### Target volume per atom of NiWO4 (P2/c): scan over strain along [001] under uniaxial stress

The question was at which strain along [001] under uniaxial stress the volume per atom of NiWO4 (P2/c) would come to 10.34 Å³, with a tolerance of 0.01 Å³. Calculations with PBEsol in GPAW were used to answer it. Calculations were possible only at -1.5, -0.75, 0, +0.75 and +1.5 %, so the search was restricted to these settings.

At +0.75 %, the first calculation gave 10.42 Å³.

The value at that point was too high. Since stretching a crystal usually gives it more volume, the next run used -0.75 %, which gave 10.37 Å³.

Drawing a straight line through the last two results gave about -1.65 % for the target. The run at -1.5 %, the nearest possible setting, gave 10.34 Å³.

That result was close enough to 10.34 Å³, so the search stopped after three runs.